We want the band gap of SiGeSn2O8 (Cmmm) to be 1.30 eV, within 0.01 eV, and vary the strain along [010] under uniaxial stress to get there. The calculations use PBEsol in Quantum ESPRESSO. Possible runs are restricted to the settings -0.75, 0, +0.75 and +1.5 %.

The first run, at 0 %, gives 1.39 eV.
The result lies above the target. To find the direction, a second point is calculated at +0.75 %. It gives 1.35 eV.
Drawing a straight line through the last two points puts the target near +1.69 %. We run at +1.5 %, the closest setting, and get 1.30 eV.
With 1.30 eV at +1.5 %, the target is met. In total three runs were made.